The task was to find the biaxial strain in the (001) plane at which the Fermi velocity of LiInTeO (Pmm2) reached 4.87 ×10⁵ m/s, within 0.04 ×10⁵ m/s. This was answered with calculations using PBE in CP2K 2026.2. The calculations started from crystal structures that had been relaxed with LDA. The available settings were -1.6, -0.8, 0, +0.8 and +1.6 %, and no runs were made at other values.

Starting at +0.8 %, the calculation returned 4.43 ×10⁵ m/s. The value was below the target. Since a single run gave no direction, we tried +1.6 % next, which gave 4.24 ×10⁵ m/s.

The last two runs, joined by a straight line, pointed to about -1.05 %. The next run was therefore made at -0.8 %, the nearest available setting, and gave 4.84 ×10⁵ m/s. With this result inside the tolerance, the search was complete after three runs.